# A target lattice parameter a for Si2GeSn (P31m): search over the share of Ge replaced by C

The lattice parameter a of Si2GeSn (P31m) is to be brought to 7.0194 Å, within 0.0400 Å. The required share of Ge replaced by C is found by runs with PBEsol, done in VASP. The runs are limited to 0, 33.3, 66.7 and 100 %.

A first run at 100 % gives 6.2566 Å.

Too low a value was returned by the first run. That run had been made at an extreme setting. For this reason the remaining candidates all lie on one side, and 33.3 % is taken next. The result is 6.7624 Å.

The target is approached but not reached. A run further on, at 0 %, gives 7.0286 Å.

The target of 7.0194 Å is therefore reached within the tolerance. The search stops here.

All runs described above are listed below in the order in which they were made.

```
share replaced (%)   a (Å)
100                 6.2566
33.3                6.7624
0                   7.0286
```